Which of 13 films with (100) faces that contain silicon has a work function of 2.76 eV, within 0.08 eV? I calculate the work function with PBEsol in VASP, one candidate at a time.

From earlier calculations, I already have the mean nearest-neighbour distance for every candidate:

| candidate | crystal structure | film | mean nearest-neighbour distance (Å) |
|---|---|---|---|
| TiPdSi2(100) | Pmn2_1 | 3.9 Å | 2.4543 |
| PdIrSi2(100) | Pmn2_1 | 3.5 Å | 2.3529 |
| Co3Ni2Si10(100) | C2/m | 10.9 Å | 2.2705 |
| HfSi(100) | Pnma | 13.7 Å | 2.5454 |
| Zn3Cu3Si2(100) | – | 7 Å, Zn at the surface | 2.4903 |
| NiSi(100) | Pnma | 15.3 Å | 2.2624 |
| LuOs2Si2(100) | I4/mmm | 8.2 Å | 2.4974 |
| NiPtSi2(100) | Pmn2_1 | 5.3 Å | 2.2890 |
| NbWSi4(100) | C2/m | 8.0 Å | 2.5499 |
| ZrSi(100) | Pnma | 10.4 Å | 2.5601 |
| Pt4Si2GePb(100) | – | 10 Å, Pb at the surface | 2.4652 |
| VCo2MoSi2(100) | Pmn2_1 | 5.3 Å | 2.2956 |
| SiC(100) | Pmma | 7.5 Å | 1.7591 |

Earlier results for films with (100) faces that contain silicon show that those with a larger mean nearest-neighbour distance mostly have a smaller work function. I used this to choose among the candidates.

1. My first calculation is for LuOs2Si2(100) and gives 4.68 eV.
2. That is too high, so I take a crystal with a larger mean nearest-neighbour distance next: ZrSi(100), with 2.5601 Å. It gives 2.73 eV.

This crystal meets the target of 2.76 eV, which ends the search.